Finding the uniaxial strain along z that gives BN (P6_3/mmc) a chosen volume per atom

The question: at which uniaxial strain along z does the volume per atom of BN (P6_3/mmc) reach 8.89 Å³, within 0.01 Å³? Calculations with PBEsol in the unnamed plane-wave code answer it. Runs are available only at 0, +0.6, +1.2, +1.8, +2.4 and +3 %.

We begin at 0 %. The result is 8.68 Å³.

At this point the value is too low. A known fact helps here: stretching a crystal usually gives it more volume. It points the search toward +0.6 %. The value for +0.6 % is 8.73 Å³.

A straight line through the last two runs reaches the target at about +2.52 %. The nearest available setting is +2.4 %. It gives 8.89 Å³.

That result is close enough to the target of 8.89 Å³. The search stops here.